Target: a maximum atomic spin moment of 3.32 μB, with a tolerance of 0.05 μB. Candidates: 12 films that contain manganese. Each is calculated in turn with PBE in GPAW 26.7.0.

From earlier calculations, the mean nearest-neighbour distance of each candidate is already known:

```
candidate,crystal structure,film,mean nearest-neighbour distance (Å)
MnTe(11-20),NiAs type,8.4 Å,2.759
VMnBi2(11-20),P-3m1,4.2 Å,2.809
MnB2(11-20),P6/mmm,7.5 Å,1.876
MnGaGe(100),P4/nmm,7.9 Å,2.505
Mn2Fe5(001),–,"10 Å, Mn at the surface",2.460
MnP(100),Pnma,7.8 Å,2.294
MnGeSn(100),P4/nmm,8.6 Å,2.537
MnZn(110),CsCl type,12.7 Å,2.588
MnZn2Cu(110),P4/mmm,5.8 Å,2.582
MnFeTe2(10-10),P-3m1,14.4 Å,2.618
MgMnGe(100),P4/nmm,9.7 Å,2.566
NaMnF4(001),P2_1/c,5.6 Å,1.917
```

For films that contain manganese, earlier results show that the maximum atomic spin moment is mostly larger where the mean nearest-neighbour distance is larger. We let this guide the search.

For MnGaGe(100), the first crystal calculated, the maximum atomic spin moment is 2.75 μB.

The result is below the target, which points to a crystal with a larger mean nearest-neighbour distance. For VMnBi2(11-20), with a mean nearest-neighbour distance of 2.809 Å, the value obtained is 3.75 μB.

A linear estimate based on the last two results gives a mean nearest-neighbour distance of about 2.678 Å. The closest remaining candidate, MnFeTe2(10-10) with 2.618 Å, gives 3.63 μB.

That result is too high, so a crystal with a smaller mean nearest-neighbour distance comes next: MnGeSn(100), whose mean nearest-neighbour distance is 2.537 Å. It gives 2.54 μB.

From the last two results, a linear estimate places the target at a mean nearest-neighbour distance of about 2.595 Å. Among the candidates left, MnZn(110) with 2.588 Å is nearest. It gives 3.33 μB.

This is the crystal we were looking for, so the search ends here.